# Biaxial strain in the (110) plane as a route to a target in-plane stress in GaN (zinc blende)

Task: find the biaxial strain in the (110) plane that gives GaN (zinc blende) an in-plane stress of 6.1 GPa, within 0.8 GPa. The answer comes from PET-OMat-S calculations done in UPET. The available settings are -2.4, -1.2, +1.2 and +2.4 %, and no others can be run.

The search starts at +1.2 %. The result is 4.4 GPa. So far the result is too low. It is known that more stretching needs more tensile stress. This points to +2.4 % as the next setting, which gives 8.4 GPa. The target of 6.1 GPa lies between the results for +1.2 % and +2.4 %, which are neighbouring settings. Neither result is within the tolerance. The closer one is +1.2 %, with 4.4 GPa. A straight line between the two results reaches the target at about +1.7 %.